## Finding the biaxial strain in its plane at which BiSbTe2Se (single layer) reaches a chosen mean nearest-neighbour distance

The task in this exercise is to find the biaxial strain in its plane that brings the mean nearest-neighbour distance of BiSbTe2Se (single layer) to 3.0350 Å, to within 0.0020 Å, using PET-MAD-S 1.6 as implemented in UPET. Calculations are available only at the following settings: 0, +1, +2 and +4 %.

A first calculation at 0 % returns 3.0210 Å.

Recall that stretching a crystal usually moves its atoms apart. The value so far being too low, the next run takes +1 %, and the result is 3.0300 Å.

From a linear estimate based on the last two results, the target lies near +1.6 %. At +2 %, the closest setting, the result is 3.0388 Å.

Here the search ends without success. The results for +1 % and +2 %, two neighbouring settings, bracket the target of 3.0350 Å, and neither is close enough. We report +2 % as the closest, with 3.0388 Å. A straight line between the two would reach the target at about +1.6 %.